Among 16 crystals of space group R3, we search for a band gap of 2.325 eV, with a tolerance of 0.100 eV. The band gap is calculated for one candidate after another, with PBEsol in VASP. The table below gives the known mean atomic mass of every candidate.

| candidate | mean atomic mass (u) |
|---|---|
| Hf3Nb3SnSb | 131.8 |
| MnCrIr6Si8 | 92.8 |
| LaScFeBiO6 | 54.5 |
| Zr3Si3N8 | 33.6 |
| Pd4Si3Ge | 72.8 |
| VZn2BO6 | 28.9 |
| MnBiO3 | 62.4 |
| K6NbVSe8 | 63.1 |
| YAlO3 | 32.8 |
| Al3Co4Si | 43.1 |
| Sc3Al2GaN6 | 28.5 |
| Mn3SeO6 | 34.0 |
| Pt3TeSe3S2 | 112.7 |
| ZnSnBi2O6 | 69.8 |
| HfZn2PbO6 | 61.2 |
| AlGa7As6P2 | 64.2 |

Earlier results for crystals of space group R3 show a trend. Those with a higher mean atomic mass mostly have a smaller band gap. I used this to choose the next candidate.

1. For LaScFeBiO6, the first candidate, we get 0.769 eV.
2. That value is too low. We move to a lower mean atomic mass and take Sc3Al2GaN6, whose mean atomic mass is 28.5 u. The result is 2.820 eV.
3. We draw a straight line through the last two results. It meets the target at a mean atomic mass of about 34.8 u. The nearest remaining crystal is Mn3SeO6 (34.0 u). Its result is 0.391 eV.
4. The result is below the target. The next candidate should have a lower mean atomic mass. We choose VZn2BO6, at 28.9 u. It gives 2.273 eV.

This is within the tolerance. So this crystal is the one, found after four runs.